At which share of Sb replaced by Bi does the volume per atom of GaSb (zinc blende) come to 28.79 Å³, within 0.20 Å³? We determine this with LDA in SIESTA. Calculations are possible at 0, 25, 50, 75 and 100 % and at no intermediate or further settings.

We start at 75 % and obtain 30.44 Å³. This lies above the target, and a single run does not show which way to go, so we make a second run at 100 %, which gives 31.25 Å³. A straight line through the two latest results crosses the target near 24 %. We therefore calculate at 25 %, the nearest setting, and get 28.86 Å³. The result of 28.86 Å³ at 25 % satisfies the target, and we end the search after three runs.